### Screening of crystals that contain calcium for a target formation energy

Among 10 crystals that contain calcium, one with a formation energy of -3.1445 eV/atom, within 0.1000 eV/atom, is sought. The formation energy is calculated for one candidate at a time at the r2SCAN level with VASP 6.6.1. The mean nearest-neighbour distance of each candidate, as known from earlier calculations, is listed in the following table.

| candidate | mean nearest-neighbour distance (Å) |
|---|---|
| Ca3MgO4 (Pmmm) | 2.29 |
| CaCl2 (fluorite) | 2.90 |
| Ca4Te3S (Pm-3m) | 3.12 |
| Ca4Nb2O9 (P-3m1) | 2.08 |
| Ca2ZnTe3 (P6_322) | 3.10 |
| Ca4ZnBi (P4mm) | 3.20 |
| SrCaSn2Se6 (Imm2) | 2.77 |
| CaCuBi (half-Heusler) | 2.88 |
| BaCaHf2O6 (Amm2) | 2.15 |
| CaAlBiO (P6_3mc) | 2.17 |

Earlier results for crystals that contain calcium show that a larger mean nearest-neighbour distance mostly goes with a higher formation energy, and this trend is used to guide the choice of candidates.

For Ca4ZnBi, chosen as the starting candidate, the formation energy is found to be -0.4766 eV/atom. Since this result is too high, a crystal with a smaller mean nearest-neighbour distance is selected next: CaAlBiO, with 2.17 Å, which gives -1.6700 eV/atom. The result lies above the target, and the next candidate is therefore Ca4Nb2O9, whose mean nearest-neighbour distance is smaller at 2.08 Å. A value of -3.1283 eV/atom is obtained. The target of -3.1445 eV/atom is thus met by this crystal, and no further candidates were examined.